A formation energy of -2.4911 eV/atom, within 0.1000 eV/atom, is sought among 14 crystals that contain hafnium. The formation energy of each candidate is obtained separately from a PBE calculation in GPAW. Earlier calculations give the volume per atom of each candidate, as listed in the table below.

| candidate | structure | volume per atom (Å³) |
|---|---|---|
| HfTiGa4 | Pmmm | 17.2 |
| Hf2SeSF4 | P4/mmm | 21.7 |
| HfAg3 | Cu3Au type | 19.1 |
| HfSiO4 | I4_1/a | 10.0 |
| HfV3O8 | P2/m | 10.8 |
| SrHfO3 | P4/mbm | 14.1 |
| HfTiSn2S8 | C2/m | 23.3 |
| Hf2SN | Pmm2 | 14.8 |
| HfFe6Si6 | P6/mmm | 12.4 |
| Hf2TaC3 | P-3m1 | 12.1 |
| CaHfAl2O6 | Imm2 | 10.3 |
| Zr3HfO8 | P-42m | 11.4 |
| HfTiSiGe | Pmm2 | 17.1 |
| HfTiGe2 | R-3m | 18.8 |

Earlier results for crystals that contain hafnium point to a tendency for the formation energy to be higher when the volume per atom is larger, and the search makes use of this.

Starting with HfSiO4, the calculation gives -3.0239 eV/atom.

Since the result lies below the target, the next candidate should have a larger volume per atom. The crystal Hf2TaC3, with 12.1 Å³, gives -0.9067 eV/atom.

The last two results, taken on a straight line, point to a volume per atom of about 10.5 Å³, so CaHfAl2O6 is chosen, whose volume per atom of 10.3 Å³ is closest among those left. It gives -3.0414 eV/atom.

Following a straight line through the last two results, the target should lie at a volume per atom of about 10.8 Å³. The nearest candidate still available is HfV3O8, with 10.8 Å³, and it gives -2.5115 eV/atom.

The value is close enough to the target of -2.4911 eV/atom, so the search ends with this crystal.